The question here is which of 11 crystals of four elements has an effective hole mass of 0.715 mₑ, within 0.080 mₑ. The effective hole mass is calculated with r2SCAN in VASP, for one candidate at a time.

The band gap of each candidate is already known from earlier calculations and is listed in the following table.

| candidate | band gap (eV) |
|---|---|
| ScAlB2N4 (P3m1) | 2.273 |
| NaLuSeS (I4_1md) | 2.315 |
| HfCd4SiO8 (P2/m) | 1.698 |
| Ba3SrCa2O6 (P-62m) | 3.141 |
| Y3GeN3O2 (Fmm2) | 2.724 |
| Ti4PdPt3Si4 (P-43m) | 1.064 |
| CdPb3Te2Se2 (Cm) | 0.863 |
| ZnCd4Se2S3 (Imm2) | 1.212 |
| GaIn4BP6 (Cm) | 0.726 |
| Cd8Te3Se4S (P3m1) | 0.823 |
| LiTi2BiO6 (R3) | 3.002 |

For crystals of four elements, earlier results suggest a simple guide: a larger band gap usually comes with a larger effective hole mass. The choice of candidates follows this rule. For the first candidate, ScAlB2N4, the effective hole mass is found to be 0.812 mₑ. This is too high, so a crystal with a smaller band gap comes next: HfCd4SiO8, whose band gap is 1.698 eV. It gives 2.589 mₑ. The result for HfCd4SiO8 departs from the target, against the rule of thumb, which makes clear that the band gap is not all that counts. The search proceeds nonetheless. To bring the result down, a crystal with a smaller band gap is chosen, namely Cd8Te3Se4S at 0.823 eV, and it yields 0.270 mₑ. A straight line through the last two results puts the target at a band gap of about 0.991 eV. Of the candidates left, Ti4PdPt3Si4 comes nearest, with 1.064 eV, and it gives 0.741 mₑ. This is the crystal that was sought, and the search ends here.